## Finding the strain along [010] under uniaxial stress that gives GaIn2P3 (Imm2) a desired mean nearest-neighbour distance

To find out which strain along [010] under uniaxial stress gives GaIn2P3 (Imm2) a mean nearest-neighbour distance of 2.425 Å, within 0.001 Å, we carry out a series of PBEsol+D3 calculations in GPAW. Calculations are available only at the following settings: -1.6, -0.8, 0, +0.8 and +1.6 %.

A first calculation at -1.6 % yields 2.413 Å. With the result too low, we can rely on a simple physical fact: stretching a crystal usually moves its atoms apart. The setting that this suggests next is 0 %, and it gives 2.419 Å. From a linear estimate based on the last two runs, the target should be reached near +1.60 %. The closest setting we can use is +1.6 %, and it yields 2.425 Å. That is close enough to the target of 2.425 Å, and the search stops.